Screening crystals of three elements by minimum direct gap

Among 14 crystals of three elements, which one has a minimum direct gap of 1.551 eV, to within 0.200 eV? Each candidate is calculated in turn with HSE06, using VASP 6.6.1. The geometries come from an earlier relaxation with r2SCAN.

For every candidate, the mean atomic mass is already known and is given in the following table.

| candidate | mean atomic mass (u) |
|---|---|
| Ga4Sb3As (Amm2) | 89.89 |
| Bi4S3O3 (P2/m) | 98.01 |
| NbGaO4 (C2/m) | 37.77 |
| GaB2N3 (P3m1) | 22.23 |
| Ta3NbO10 (Cm) | 56.84 |
| GeSnO4 (Pnc2) | 42.56 |
| LuPO4 (I4_1/amd) | 44.99 |
| PtSnS4 (P-4m2) | 73.67 |
| Ge5Te4Se (I4/mmm) | 95.25 |
| ZnHg3Te4 (P-43m) | 147.19 |
| GaAlN2 (Pmn2_1) | 31.18 |
| RbMgSb (P4/nmm) | 77.18 |
| AlCuS2 (R3m) | 38.66 |
| Bi2TeO2 (I4/mmm) | 115.51 |

In earlier results for crystals of three elements, crystals with a higher mean atomic mass have usually had a smaller minimum direct gap. The search makes use of this trend.

For GeSnO4, the first candidate, the calculated minimum direct gap is 3.249 eV.

The value lies above the target, and the next choice is therefore RbMgSb, with a higher mean atomic mass of 77.18 u. Its result is 1.691 eV.

That matches the target of 1.551 eV within the tolerance, and the search is complete after two runs.